At which share of N replaced by As does the mean nearest-neighbour distance of GaN (wurtzite) reach 2.10 Å, to within 0.03 Å? Calculations with PBEsol in Quantum ESPRESSO 7.5 are used to find out. Only the settings 0, 12.5, 50, 87.5 and 100 % are available for calculation.

We begin at 100 %, which gives 2.45 Å.

With the first setting already at the limit of the range and its result too high, every remaining candidate lies on one side. Next in line is 87.5 %, with a result of 2.29 Å.

The direction was right, but the step fell short, so we continue to 12.5 %. The result is 1.98 Å.

Drawing a straight line through the last two results, we expect the target at about 42 %. The nearest setting we can use is 50 %. It gives 2.10 Å.

The result falls within the tolerance, so no further runs are needed. In all, four runs were made.